### The mean nearest-neighbour distance of crystals of two elements and the search for a target value

The question is which of 10 crystals of two elements reaches a mean nearest-neighbour distance of 2.7847 Å, to within 0.0300 Å. Each candidate is calculated in turn using PET-OMat-S in UPET.

For every candidate, the mean atomic mass is known beforehand, as shown below.

```
candidate     structure  mean atomic mass (u)
Pd2Pt3             R-3m                159.62
YGa3         Cu3Au type                 74.52
InRh          CsCl type                108.86
RuO2             rutile                 44.36
CrFe          CsCl type                 53.92
NdO         zinc blende                 80.12
GaIn3              Cmmm                103.55
Ta2Ni      antifluorite                140.20
Co2Ir              P3m1                103.36
CrSb2              Pnn2                 98.51
```

The next candidate was chosen using a trend from earlier results for crystals of two elements: a higher mean atomic mass mostly goes with a larger mean nearest-neighbour distance.

The first candidate is RuO2, and its mean nearest-neighbour distance comes out as 1.9552 Å.

Too low, so a crystal with a higher mean atomic mass is tried: Ta2Ni, at 140.20 u, which gives 2.5727 Å.

The value lies below the target. The next candidate, Pd2Pt3, has a higher mean atomic mass of 159.62 u and gives 2.7867 Å.

This crystal meets the target within the tolerance, which ended the search after three runs.